The task is to find the pressure at which LaCd (CsCl type) has a Fermi velocity of 3.45 ×10⁵ m/s. A result within 0.02 ×10⁵ m/s counts. We use PBEsol in CP2K. Runs are possible at 0, 1, 2 and 3 GPa, and at no other setting.

We start at 0 GPa. The result is 3.38 ×10⁵ m/s. The first run sat at the edge of the available settings. Its result was too low, so every remaining candidate lies on one side. We try 2 GPa and get 3.60 ×10⁵ m/s.

A linear estimate gives about 0.6 GPa. We pick 1 GPa, the closest available setting. The run gives 3.50 ×10⁵ m/s. So the available settings are not fine enough. The target of 3.45 ×10⁵ m/s falls between the results for 0 GPa and 1 GPa, two neighbours, and both miss. The closer result is for 1 GPa: 3.50 ×10⁵ m/s. A linear estimate places the target at about 0.6 GPa.